The question here is which of 12 crystals that contain phosphorus has a mean nearest-neighbour distance of 2.3849 Å to within 0.0500 Å. We calculate the mean nearest-neighbour distance candidate by candidate with PBE+D3(BJ), using CP2K. The mean atomic mass is already known for every candidate and is listed below.

```
candidate         mean atomic mass (u)
In4SbP3 (P-43m)                   84.2
Ga2In3As4P (R3m)                  81.5
In4Sb3P (P3m1)                   106.9
Al2PN (P-4m2)                     24.7
Ca4SbPI2 (C2/m)                   70.9
Al4SbP3 (P-43m)                   40.3
InBPN (R3m)                       42.7
Ga3InP4 (R3m)                     56.0
SnP (rock salt)                   74.8
B3SbP2 (Imm2)                     36.0
LaP (rock salt)                   84.9
GaPO4 (I-4)                       27.4
```

Among crystals that contain phosphorus, a higher mean atomic mass has mostly gone together with a larger mean nearest-neighbour distance in earlier results. This trend guides which candidate we try next.

For B3SbP2, the first candidate, we obtain 1.9904 Å. This is too low, so we turn to a crystal with a higher mean atomic mass: Ga3InP4, whose mean atomic mass is 56.0 u. It gives 2.3820 Å. That result lies within the tolerance, which makes this crystal the one sought. The search took two runs in total.